We searched for the biaxial strain in the (001) plane that brings the in-plane stress of MnS (rock salt) to 2.4 GPa within 0.4 GPa, using rev-vdW-DF2 in VASP 6.6.1. We can run at -2.4, -1.2, +1.2 and +2.4 % and at no other setting.

A first calculation at -2.4 % yields -4.4 GPa.

The value so far is too low. Since more stretching needs more tensile stress, the next setting is -1.2 %, which gives -2.2 GPa.

A straight line through the last two runs reaches the target near +1.3 %. The nearest available setting, +1.2 %, gives 2.1 GPa.

The target, 2.4 GPa, is met within tolerance, and the search ends.